Our target is a volume per atom of 5.34 Å³, within 0.60 Å³, among 14 crystals of space group Fm-3m. Candidates are calculated one at a time with PBE in VASP 6.6.1.

Below, the candidates are listed together with their known mean atomic mass.

| candidate | mean atomic mass (u) |
|---|---|
| PtH6C2 | 25.0 |
| Ge3N | 58.0 |
| ZnS7 | 36.2 |
| Ti7Si | 45.4 |
| TiH6 | 7.7 |
| Si6C | 25.8 |
| TlTe3 | 146.8 |
| YCu6ClO8 | 39.6 |
| AuSi3 | 70.3 |
| ZnCl3 | 42.9 |
| Zn | 65.4 |
| Au | 197.0 |
| Si3Ge | 39.2 |
| Ta3Cr | 148.7 |

We are guided by earlier results for crystals of space group Fm-3m, in which a higher mean atomic mass mostly came with a larger volume per atom. For Zn, the first candidate, we obtain 17.35 Å³. The value lies above the target, so we move to TiH6, whose lower mean atomic mass of 7.7 u should help. It gives 5.51 Å³. We find 5.51 Å³ for TiH6, which is within tolerance, so the search stops after two runs.